A formation energy of −0.195 eV/atom, within 0.030 eV/atom, is the target. The 10 candidates are crystals that contain cobalt, and each is calculated individually with PBE in VASP 6.6.1. Earlier calculations provide the mean nearest-neighbour distance of the candidates. The following table summarises them.

```
candidate	mean nearest-neighbour distance (Å)
CoRh7Ru6 (P3m1)	2.644
CoPbSO (Cmcm)	2.239
CoNiGe2 (Pmn2_1)	2.343
Co3Ag (P6_3/mmc)	2.503
TaCoPtRu (P4mm)	2.623
CoPtAsI (P3m1)	2.533
CoPd (Fd-3m)	2.663
CaCdCo4O8 (F-43m)	1.977
Al4CoNi2Rh (Pmmm)	2.505
MnCo3 (P-6m2)	2.457
```

The choice of candidates rests on earlier results for crystals that contain cobalt. In these, the formation energy is mostly higher where the mean nearest-neighbour distance is larger.

1. The first candidate, CoPd, gives 0.102 eV/atom.
2. The result is above the target. The next candidate, CoPtAsI, has a smaller mean nearest-neighbour distance of 2.533 Å and gives 0.088 eV/atom.
3. Since the result is too high, MnCo3 is chosen next for its smaller mean nearest-neighbour distance of 2.457 Å. It yields 0.057 eV/atom.
4. Since the result lies above the target, a crystal with a smaller mean nearest-neighbour distance is taken next: CoPbSO, at 2.239 Å, which gives −0.524 eV/atom.
5. A straight line through the last two results puts the target at a mean nearest-neighbour distance of about 2.362 Å. Of the crystals left, CoNiGe2 comes nearest (2.343 Å) and gives −0.272 eV/atom.

The search ended after five runs without a match. The results so far and the rule that guided the search place the wanted crystal at a mean nearest-neighbour distance between 2.343 Å and 2.457 Å. None of the untried candidates has a mean nearest-neighbour distance in that interval. The closest result was that of CoNiGe2, at −0.272 eV/atom.